# Volume per atom of GaN (wurtzite) as a function of biaxial strain in the (10-10) plane

At which biaxial strain in the (10-10) plane does the volume per atom of GaN (wurtzite) come to 11.20 Å³? The answer is found by calculations with PBEsol in VASP 6.6.1. A deviation of up to 0.03 Å³ is accepted. Runs are possible only at the following settings: -2, -1, 0, +1 and +2 %.

Run one uses 0 %. It yields 11.36 Å³. The current value is too high. It is known that stretching a crystal usually gives it more volume. The search therefore moves to -2 %, which gives 11.05 Å³. A linear estimate from the last two runs puts the target near -1.0 %. The closest setting that can be used is -1 %. It gives 11.21 Å³. The result is close enough to the target. The search finishes after three runs.